At what share of H replaced by I does the longitudinal speed of sound of LiH (rock salt) come to 9.95 km/s, within 0.40 km/s? This is answered by calculations with PET-OMAD-S, carried out in UPET. The settings covered by the runs are 0, 25, 75 and 100 %. No other settings can be checked with this data.

The search starts at 25 %, where the result is 5.00 km/s. Since the value is too low and the direction is not yet known, a second run is made at 100 %. The result is 3.10 km/s. The last step went the wrong way, so the next run is at 0 %, on the other side. It gives 10.18 km/s. This meets the target of 9.95 km/s within the tolerance. The search took three runs in total.